The task is to pick out, from 10 crystals that contain copper, a crystal whose density is 6.51 g/cm³ within 0.10 g/cm³. Each candidate is calculated in turn with PET-OMat-S+D3(BJ), using UPET. Below, each candidate is listed with its mean atomic mass, which was known beforehand.

| candidate | mean atomic mass (u) |
|---|---|
| GaCuSeS (Cc) | 61 |
| LuCuBiI (P3m1) | 144 |
| InCuSe2 (I-42d) | 84 |
| LuCuPI (P3m1) | 99 |
| Cu2SO4 (Fddd) | 32 |
| ScAlCu2O4 (C2/m) | 33 |
| LuCuAsI (P3m1) | 110 |
| Al5CuS8 (F-43m) | 32 |
| LuCuSbI (P3m1) | 122 |
| AlCuBr2Cl2 (Cm) | 54 |

What helps here is that, for crystals that contain copper, earlier results show a higher mean atomic mass mostly going with a higher density. I picked candidates on that basis. The first candidate was LuCuBiI, with a density of 8.15 g/cm³. The result lies above the target. The next candidate was LuCuPI, with a lower mean atomic mass of 99 u, and it gave 6.56 g/cm³. Since that is close enough to 6.51 g/cm³, this crystal is the one the search was meant to find, and the search ends after two runs.